Goal of this workflow: among 11 point defects in crystals that contain titanium, find one whose maximum gap near the Fermi level is within 0.08 eV of 0.93 eV. The candidates are calculated one at a time in the unnamed plane-wave code at the r2SCAN level.

Here is the distance to the site's neighbours for each candidate, as found in earlier calculations.

```
candidate   crystal structure                      defect  mean distance to neighbours (Å)
Li2TiF6              P4_2/mnm  Bi-doped, cell of 36 atoms                           2.1233
Sr2TiO4                I4/mmm  Ta-doped, cell of 63 atoms                           1.9736
TiO2                     Pnma  Se-doped, cell of 24 atoms                           2.4614
ThTi2O6                  C2/c  Hf-doped, cell of 36 atoms                           2.0668
Ti2AlPt2P                 R3m  Au-doped, cell of 24 atoms                           2.6326
ZrTiPb2O6                P4mm  Sb-doped, cell of 40 atoms                           1.9252
TiNiO3                    R-3  In-doped, cell of 40 atoms                           2.1485
PbTiO3                   P4mm  Re-doped, cell of 40 atoms                           2.4545
ZrTi2Pb3O9               Pmm2   N-doped, cell of 30 atoms                           2.0915
CaTiGeO5                 C2/c   S-doped, cell of 32 atoms                           2.1021
ZrTiO4                   C2/m   V-doped, cell of 36 atoms                           1.9218
```

Previous results for point defects in crystals that contain titanium show maximum gap near the Fermi level mostly decreasing as distance to the site's neighbours increases, so the candidates are chosen with that in mind. First up is Se-doped TiO2. The calculation gives a maximum gap near the Fermi level of 1.70 eV. That is too high, so we move to a crystal with a larger distance to the site's neighbours: Au-doped Ti2AlPt2P, at 2.6326 Å. It gives 0.90 eV. Since the value is within the tolerance, this is the crystal the search was meant to find.